# Share of Zn replaced by Mg as a control on the lattice parameter a of ZnSe (wurtzite)

We ask at which share of Zn replaced by Mg the lattice parameter a of ZnSe (wurtzite) reaches 4.236 Å, within 0.010 Å, and answer with PBE+D3 calculations in SIESTA. We treat the settings as a discrete list: 0, 25, 50, 75 and 100 %. A run at any value outside this list is not possible.

At 75 %, our first run yields 4.185 Å. We fall short of the target, but one point does not tell us which way to move. A second run at 25 % gives 4.088 Å.

That moves us away from the target. We turn round and run at 100 %, which gives 4.237 Å. That value lies close enough to the target, 4.236 Å, and we stop after three runs. Interpolating between the runs, we would reach exactly 4.236 Å at about 99.5 %.